To find a crystal among 9 crystals with the rock-salt structure whose elastic constant C44 equals 21 GPa within 4 GPa, we calculated the elastic constant C44 candidate by candidate using r2SCAN+rVV10 in VASP.

Earlier calculations provide the formation energy for each candidate, and these values are collected in the following table.

| candidate | formation energy (eV/atom) |
|---|---|
| CdS | −0.7713 |
| ZrN | −2.0718 |
| LiCl | −2.1178 |
| PbSe | −0.6767 |
| HfN | −2.0702 |
| TiAs | −0.9822 |
| SnSb | −0.0007 |
| GeSe | −0.1732 |
| TiN | −2.0611 |

Earlier results for crystals with the rock-salt structure show that those with a higher formation energy mostly have a lower elastic constant C44, and this trend guided the choice among the candidates.

1. The initial calculation, for GeSe, gives 33 GPa.
2. As the value lies above the target, the search continued with SnSb, which has a higher formation energy of −0.0007 eV/atom and gives 20 GPa.

This crystal is therefore the one sought, and the search ended after two runs.